## Selecting a crystal by Fermi velocity from crystals of space group P3m1 that contain oxygen

Which of 10 crystals of space group P3m1 that contain oxygen has a Fermi velocity of 1.46 ×10⁵ m/s, within 0.07 ×10⁵ m/s? The Fermi velocity is calculated with PBE in Quantum ESPRESSO, one candidate at a time.

Earlier calculations give the mean nearest-neighbour distance of each candidate:

```
candidate  mean nearest-neighbour distance (Å)
GaAgO2                                    1.96
GaCuO2                                    1.92
Cd2TeO                                    2.38
NbWCO                                     2.04
ZnCoO2                                    1.98
LaCuO2                                    2.25
VWCO                                      1.94
TaWCO                                     2.05
BeNiO2                                    1.72
Mn2TeO                                    2.18
```

The search is guided by a trend seen in earlier results for crystals of space group P3m1 that contain oxygen: where the mean nearest-neighbour distance is larger, the Fermi velocity is mostly higher as well.

1. The calculation for LaCuO2 comes first and yields 1.62 ×10⁵ m/s.
2. Since the value lies above the target, Mn2TeO is chosen next for its smaller mean nearest-neighbour distance of 2.18 Å. It yields 2.95 ×10⁵ m/s.
3. The rule of thumb fails for Mn2TeO, whose result moved away from the target. The mean nearest-neighbour distance does not settle the matter alone. To lower the result, a crystal with a smaller mean nearest-neighbour distance is taken: GaCuO2 (1.92 Å). Its result is 1.43 ×10⁵ m/s.

This is the crystal that was looked for, and the search stops here.